Here the task is to pick, out of 15 crystals that contain iron, one whose formation energy is -0.371 eV/atom, within 0.080 eV/atom. Each candidate is run separately with PBEsol in SIESTA.

Based on earlier calculations, the candidates have the following mean nearest-neighbour distance:

| candidate | mean nearest-neighbour distance (Å) |
|---|---|
| MnFe2BiO6 (R3) | 1.973 |
| FeNiB2 (P2_1/c) | 1.952 |
| Sr2MnFeO6 (P4/mmm) | 2.051 |
| FeB (Pnma) | 1.963 |
| AlFeAs2S6 (R3m) | 2.291 |
| MnFePt6 (P4/mmm) | 2.723 |
| Ba2FeHgO4 (P4/mmm) | 2.200 |
| Fe2Co3Pt3 (P4mm) | 2.516 |
| TiInFeCo (F-43m) | 2.593 |
| NaFeO2 (R-3m) | 2.135 |
| FeNi3 (Pmmn) | 2.454 |
| Fe7Co (Im-3m) | 2.430 |
| GaFe3 (Cu3Au type) | 2.551 |
| FeCo2Pd5 (Pm) | 2.562 |
| FePb2O3 (Immm) | 2.138 |

Among crystals that contain iron, a larger mean nearest-neighbour distance mostly goes with a higher formation energy, at least in earlier results. That is a useful guide here.

Starting with MnFe2BiO6, the result is -1.408 eV/atom. With the last result too low, AlFeAs2S6 follows (mean nearest-neighbour distance 2.291 Å, which is larger), and it gives -0.339 eV/atom. Close enough: this is the crystal that was wanted.